This section searches for the biaxial strain in the (0001) plane at which CdSnO3 (R32) has a band gap of 0.30 eV, within 0.01 eV. The runs use PBEsol in Quantum ESPRESSO. Results are available for -3, -1.5, 0, +1.5 and +3 %, and nowhere in between.

The first run, at 0 %, gives 0.47 eV. The value is above the target. With only one run, the direction is not yet known, so +1.5 % is tried next and gives 0.40 eV.

By a linear estimate from the last two runs, the target lies at about +3.6 %. Running at +3 %, the nearest available setting, gives 0.30 eV. That result is close enough to 0.30 eV, and the search stops after three runs.